**Mg4SiSnO8 (F-43m): setting the volume per atom by means of the share of Mg replaced by Zn**

Which share of Mg replaced by Zn brings the volume per atom of Mg4SiSnO8 (F-43m) to 10.44 Å³, within 0.01 Å³, was established by successive r2SCAN calculations with the unnamed plane-wave code. Calculations are available only at 0, 25, 50, 75 and 100 %, so the search is confined to these settings.

The first calculation, at 100 %, gives 10.63 Å³. With the first run placed at one end of the range of settings and its result too high, the remaining candidates all lay on one side, and the following run, at 75 %, gave 10.57 Å³. A straight line through the last two results reaches the target at about 21 %. The nearest available setting is 25 %, which gives 10.45 Å³. At 25 %, with 10.45 Å³, the target of 10.44 Å³ is met after three runs in total.